Finding the share of Sn replaced by Ge that gives Si2SnC (R3m) a chosen mean nearest-neighbour distance

The question is at which share of Sn replaced by Ge the mean nearest-neighbour distance of Si2SnC (R3m) reaches 2.100 Å, within 0.002 Å. Calculations with PBE in the unnamed plane-wave code answer it. The permitted settings are 0, 33.3, 66.7 and 100 %. Runs at other settings are not possible.

Run one is at 33.3 %. It gives 2.082 Å. This falls short of the target. A second setting is tried to see the trend. At 0 % the result is 2.099 Å. The result matches the target of 2.100 Å within the tolerance. The search stops after two runs.